Which of the 9 crystals that contain antimony reaches a band gap of 1.304 eV, within 0.040 eV? The candidates are calculated in turn with mBJ, using VASP 6.6.1. The calculations use structures that had previously been relaxed with PBEsol. The following table gives the known mean atomic mass of every candidate.

```
candidate            mean atomic mass (u)
Al4SbAs2P (P-42m)                    51.3
KCdSb (P4/nmm)                       91.1
AgSbO3 (P4/mbm)                      55.5
In4SbAs2P (P-42m)                    95.2
Al3In3Sb2As2P2 (Cm)                  73.4
AlInSbAs (Pm)                        84.6
TaSbO5 (Cmcm)                        54.7
GaCdSbS4 (I-4)                       61.7
Ga4SbAs2P (P-42m)                    72.7
```

The choice is guided by earlier results for crystals that contain antimony, which show that those with a higher mean atomic mass mostly have a smaller band gap.

For KCdSb, taken first, the result is 0.430 eV. This is too low, so a crystal with a lower mean atomic mass is chosen next: Al3In3Sb2As2P2, with a mean atomic mass of 73.4 u. It gives 1.228 eV. From the last two results, a linear estimate places the target near a mean atomic mass of 71.7 u. Ga4SbAs2P, with 72.7 u, is the nearest candidate left and gives 1.023 eV. Against expectation, the result for Ga4SbAs2P is further from the target than before. Other factors besides the mean atomic mass must play a role. We continue. Since the value lies below the target, GaCdSbS4 follows, with its lower mean atomic mass of 61.7 u. It yields 1.318 eV. Since this is within the tolerance, this crystal is the one that was looked for.